The question is which of 10 films with (11-20) faces that contain tin reaches an ionisation energy of 4.55 eV, within 0.02 eV. Each candidate is calculated in turn, with PBE in VASP 6.6.1. The crystal structures were relaxed beforehand with PBEsol, a different method.

Table: band gap for each candidate, from earlier calculations.

<table>
<tr><th>candidate</th><th>crystal structure</th><th>film</th><th>band gap (eV)</th></tr>
<tr><td>Ge2SnTe2Se(11-20)</td><td>P3m1</td><td>8.3 Å</td><td>0.608</td></tr>
<tr><td>Si2Ge3Sn(11-20)</td><td>P3m1</td><td>4.1 Å, H-capped</td><td>2.012</td></tr>
<tr><td>SiGeSn2(11-20)</td><td>R3m</td><td>4.3 Å, H-capped</td><td>1.731</td></tr>
<tr><td>Si3Ge2Sn(11-20)</td><td>P3m1</td><td>6.0 Å, H-capped</td><td>1.474</td></tr>
<tr><td>SiGe2Sn(11-20)</td><td>R3m</td><td>8.2 Å, H-capped</td><td>1.037</td></tr>
<tr><td>Si3GeSn2(11-20)</td><td>P3m1</td><td>8.3 Å, H-capped</td><td>1.221</td></tr>
<tr><td>Si3Sn(11-20)</td><td>R3m</td><td>8.1 Å, H-capped</td><td>1.167</td></tr>
<tr><td>GeSnSeS(11-20)</td><td>R3m</td><td>8.0 Å</td><td>0.792</td></tr>
<tr><td>Ge3Sn(11-20)</td><td>P3m1</td><td>4.2 Å, H-capped</td><td>2.525</td></tr>
<tr><td>GeSn2C(11-20)</td><td>R3m</td><td>5.8 Å</td><td>0.180</td></tr>
</table>

Earlier data on films with (11-20) faces that contain tin: band gap and ionisation energy mostly rise together. So a larger band gap points to a higher ionisation energy. This guides the selection.

Si3GeSn2(11-20) is calculated first. The ionisation energy is 4.61 eV.

Too high. So the next candidate has a smaller band gap. This is SiGe2Sn(11-20), at 1.037 eV. Result: 4.54 eV.

This crystal meets the target. The search is complete.